The aim was to find the biaxial strain in the (001) plane at which MgO (rock salt) attained a Debye temperature of 945 K within 1 K. Calculations were performed with PBEsol in Quantum ESPRESSO. Only the settings -1.5, -1, -0.5 and 0 % were available for the calculations.

A first calculation was performed at 0 % and yielded 921 K. Since the opening run at an outermost setting fell short of the target, the search continued on the one remaining side, with -1 %, which yielded 937 K. A linear estimate from the last two runs placed the target near -1.50 %. The run at -1.5 %, the closest available setting, yielded 945 K. This value fell within the tolerance, so the search was concluded after three runs.